The task is to pick out, from 11 crystals that contain nitrogen, one with a c-axis product of resistivity and mean free path of 12.4 ×10⁻¹⁶ Ω m² within 0.4 ×10⁻¹⁶ Ω m². The candidates are calculated singly with PBEsol in GPAW 26.7.0. For each candidate, the Fermi velocity is known from calculations done before. The values are:

\begin{tabular}{lrr}
\hline
candidate & structure & mean Fermi velocity (×10⁵ m/s) \\
\hline
HfTaN2 & P-3m1 & 4.929 \\
ZrTaCN & R3m & 7.675 \\
Hf2CN & R-3m & 9.099 \\
HfMoN & P3m1 & 5.748 \\
TaNbN & P3m1 & 6.494 \\
HfTaCN & R3m & 7.805 \\
Ti2CN & R3m & 4.042 \\
TaNbN2 & P-3m1 & 4.379 \\
TaMoCN & P3m1 & 3.674 \\
HfWN & P3m1 & 6.436 \\
NbVCN & P3m1 & 2.840 \\
\hline
\end{tabular}

For crystals that contain nitrogen, past results suggest that a smaller c-axis product of resistivity and mean free path usually comes with a higher Fermi velocity. We pick candidates with that in mind.

The search opens with HfMoN. Its c-axis product of resistivity and mean free path is 14.5 ×10⁻¹⁶ Ω m². Too high. Going to a higher Fermi velocity, we tried TaNbN (6.494 ×10⁵ m/s) and got 9.5 ×10⁻¹⁶ Ω m². The straight line through the last two results reaches the target at a Fermi velocity of about 6.061 ×10⁵ m/s, so HfWN, with 6.436 ×10⁵ m/s, is next. It comes out at 12.5 ×10⁻¹⁶ Ω m². So this is the crystal we were looking for, and the search ends after three runs.